Calculations with PBE in Quantum ESPRESSO 7.5 serve to find the pressure at which the lattice parameter c of Sr2NiIrO6 (I4/m) equals 8.0393 Å within 0.0080 Å. Calculations are available only at 0, 4, 8 and 12 GPa.

The first run, at 4 GPa, gives 7.9787 Å.

The result is too low, and because pressure usually shortens the lattice parameters, the search moves to 0 GPa, where the value is 8.0399 Å. This lies within the tolerance, and the search ends after two runs.